# Finding the pressure at which HfAlPd2 (Heusler) reaches a wanted density

This search targets a density of 11.709 g/cm³ (within 0.040 g/cm³) for HfAlPd2 (Heusler), varying the pressure. All runs use PBEsol in VASP. Runs can be performed at 0, 4, 8 and 16 GPa, but not at any intermediate setting.

The first calculation, at 0 GPa, yields 10.866 g/cm³. The value we have is too low, and pressure raises the density. This places the next run at 8 GPa, which returns 11.329 g/cm³. Fitting a straight line to the last two runs gives about 14.6 GPa. Running at 16 GPa, the nearest setting, yields 11.736 g/cm³. The result falls within the tolerance, and no further runs are needed.